Selection of a crystal by effective electron mass from crystals that contain scandium

An effective electron mass of 1.88 mₑ, to within 0.06 mₑ, is the aim of a search among 13 crystals that contain scandium. Candidates are calculated one at a time with r2SCAN in the unnamed plane-wave code. Values of the band gap, obtained in earlier calculations, are given for each candidate in the following table.

```
candidate	structure	band gap (eV)
Lu2ScAlO6	C2/m	4.54
Sc2InN3	I4/mmm	0.93
ScAlO3	R-3c	4.51
La2ScInO6	P2_1/c	4.33
ScGaB2O6	R-3	5.04
ScInB2O6	R-3	4.83
Sc2AlN3	I4/mmm	0.67
ScGa3C3	P6_3/mmc	0.62
LiScRhSb	F-43m	1.00
ScNbO4	I4_1/a	3.84
La2ScGaO6	C2/m	4.55
La2ScInO6	C2/m	4.74
Y2ScAlO6	C2/m	4.84
```

Earlier results for crystals that contain scandium show that a larger band gap mostly goes with a larger effective electron mass. This is used to guide the choice.

For Sc2AlN3, taken first, the effective electron mass is found to be 0.26 mₑ. Too low a value is obtained, so the search moves to a larger band gap. For ScGaB2O6, with 5.04 eV, the result is 1.89 mₑ. ScGaB2O6 meets the target with 1.89 mₑ, after two runs.